We seek the biaxial strain in the (001) plane at which the volume per atom of Pt2SiGe (Pmc2_1) comes to 16.18 Å³, within 0.02 Å³. Each run is a calculation with PET-OMat-S in UPET. Runs are possible at -2, -1, 0, +1 and +2 % and at no other setting.

We begin at 0 %. The result is 16.09 Å³. The current value is too low. Since stretching a crystal usually gives it more volume, the setting should move accordingly. The next run uses +1 %. Its value is 16.19 Å³.

This value is close enough to the target of 16.18 Å³. No further run is needed. By interpolation, a value of precisely 16.18 Å³ corresponds to about +0.90 %.